The aim is to identify which of 11 crystals of two elements has an elastic constant C44 of 139.91 GPa within 3.00 GPa. Candidates are calculated one after another with PET-OMAD-S in UPET.

Below, each candidate is listed with its volume per atom from earlier calculations.

| candidate | structure | volume per atom (Å³) |
|---|---|---|
| ScSe | rock salt | 19.64 |
| TiGa3 | I4/mmm | 15.22 |
| ScS | rock salt | 17.02 |
| PtSn | NiAs type | 20.00 |
| CdTe | zinc blende | 34.27 |
| NaZn2 | cubic Laves | 17.84 |
| NaZn2 | P6/mmm | 17.86 |
| NbMo2 | CdI2 type | 15.96 |
| NbZn3 | Cu3Au type | 14.58 |
| GaN | zinc blende | 11.38 |
| Pt3Ge | Cu3Au type | 14.95 |

Earlier results for crystals of two elements show that those with a larger volume per atom mostly have a lower elastic constant C44. This is used to guide the choice of candidates. The calculation of PtSn is carried out first and gives 57.90 GPa. A smaller volume per atom is sought in the next candidate because the last result lies below the target. This leads to GaN, with 11.38 Å³, which gives 139.56 GPa. The target is thereby met within the tolerance, and this crystal is taken as the one looked for.